### Finding the strain along [001] under uniaxial stress at which Al3GaAs2P2 (Pm) reaches a given minimum direct gap

At which strain along [001] under uniaxial stress does the minimum direct gap of Al3GaAs2P2 (Pm) come to 1.135 eV, to within 0.005 eV? We answer this question with PBEsol calculations in Quantum ESPRESSO 7.5. The admissible settings for a run are 0, +0.8, +1.6 and +2.4 %. No other values can be treated.

The first run, at 0 %, gives 1.203 eV.

The first run was made at the extreme setting, and the value obtained is too high. Only settings on one side remain, so +1.6 % is taken next. It gives 1.137 eV.

At +1.6 % we obtain 1.137 eV, which is within the required tolerance of the target. This concludes the search after two runs.